To find which of 16 crystals of space group R-3m reaches a minimum direct gap of 0.531 eV within 0.100 eV, we ran r2SCAN+rVV10 calculations in VASP, one candidate at a time. Earlier calculations had given the mean nearest-neighbour distance for every candidate, as shown in the following table.

| candidate | mean nearest-neighbour distance (Å) |
|---|---|
| InAgO2 | 2.1005 |
| Bi2Se2S | 2.8736 |
| BS | 1.8229 |
| HfGeN2 | 2.2674 |
| NaCuBr2 | 2.7493 |
| Pb4As2Te2S5 | 2.8796 |
| Bi2S3 | 2.7769 |
| NaCuI2 | 2.9545 |
| As2Te2Se | 2.8061 |
| B | 1.7196 |
| Bi2Te2S | 3.0194 |
| MgTe | 2.7861 |
| NaCuCl2 | 2.6031 |
| ZrHfO4 | 2.1791 |
| Sb2Te2Se | 2.9893 |
| GaS | 2.3315 |

We used a trend from earlier results for crystals of space group R-3m: those with a larger mean nearest-neighbour distance mostly have a smaller minimum direct gap. We started with GaS, which gave 2.057 eV. The value was above the target. We moved to a larger mean nearest-neighbour distance and took Pb4As2Te2S5 (2.8796 Å), which gave 0.390 eV. From a linear estimate through the last two results, the target lay near a mean nearest-neighbour distance of 2.8332 Å. Of the candidates left, As2Te2Se came closest with 2.8061 Å. It gave 0.647 eV. Since the result was too high, we chose Bi2Se2S, with a larger mean nearest-neighbour distance (2.8736 Å). Its result was 0.571 eV. So this was the crystal in question, found after four runs.